### Searching among crystals that contain indium for a target effective electron mass

Which of 14 crystals that contain indium has an effective electron mass of 0.23 mₑ, within 0.02 mₑ? The effective electron mass is calculated for one candidate at a time, with mBJ in VASP 6.6.1. Before the present calculations, all structures were relaxed with PBEsol.

The band gap of each candidate is known from earlier calculations and is listed in the following table.

```
candidate      structure  band gap (eV)
MgIn2S4           spinel           3.01
ScAlIn2N4           P2/m           2.03
NaInO2              R-3m           4.27
AlGaInSb3           P3m1           0.51
In2Si2O7            C2/m           5.07
In2Cd3SnO8            Cm           1.78
Ga3In3Sb3As2P         Pm           0.30
ScGa2InO6           P3m1           4.08
ScAl2InO6             R3           5.42
ScInCu2O4          P-3m1           1.03
AlGa3In2Sb6           Cm           0.63
Al3Ga2InN6            Cm           3.57
Al2InSbP2          I-4m2           1.64
Ga2InP3               R3           1.94
```

In earlier results for crystals that contain indium, the band gap and the effective electron mass mostly rise together: a larger band gap goes with a larger effective electron mass. This is used to select the next candidate.

For NaInO2, taken first, the result is 0.43 mₑ.

The result exceeds the target. The next candidate therefore has a smaller band gap: ScAlIn2N4 (2.03 eV), which gives 0.22 mₑ.

Since this is within the tolerance, this crystal is the one that was looked for.